We want to find which of 13 crystals of space group Cmmm that contain nickel has a density of 8.696 g/cm³, within 0.100 g/cm³. We calculate the density for one candidate at a time with PBEsol in VASP 6.6.1.

The following table gives the mean atomic mass for each candidate, which is known before the search.

<table>
<tr><th>candidate</th><th>mean atomic mass (u)</th></tr>
<tr><td>Fe7Ni</td><td>56.2</td></tr>
<tr><td>In3CoNi2</td><td>86.8</td></tr>
<tr><td>FeCoNi2</td><td>58.0</td></tr>
<tr><td>Ga3Ni5</td><td>62.8</td></tr>
<tr><td>Ga4Ni3Pt</td><td>81.3</td></tr>
<tr><td>MnNi5</td><td>58.1</td></tr>
<tr><td>Fe3Ni</td><td>56.6</td></tr>
<tr><td>Ni3PtGe4</td><td>82.7</td></tr>
<tr><td>Al4NiRhRu2</td><td>59.0</td></tr>
<tr><td>Al6NiPt2Ru3</td><td>76.2</td></tr>
<tr><td>FeNi7</td><td>58.3</td></tr>
<tr><td>HfNi4AsP</td><td>74.2</td></tr>
<tr><td>Al8Ni5Cu2Ir</td><td>51.8</td></tr>
</table>

The choice follows a trend from earlier results. In crystals of space group Cmmm that contain nickel, the density is mostly higher when the mean atomic mass is higher.

The first candidate is Ga4Ni3Pt, and its density is 10.720 g/cm³. With the result above the target, we turn to a lower mean atomic mass. The candidate FeCoNi2 has a mean atomic mass of 58.0 u and gives 9.102 g/cm³. From a linear estimate based on the last two results, we expect the target near a mean atomic mass of 52.2 u. The nearest remaining candidate is Al8Ni5Cu2Ir, at 51.8 u, which yields 7.013 g/cm³. A straight line through the last two results places the target at a mean atomic mass of about 56.8 u. Of the remaining candidates, Fe3Ni comes closest (56.6 u), and it gives 8.647 g/cm³. That is close enough to 8.696 g/cm³, and the search ends with this crystal.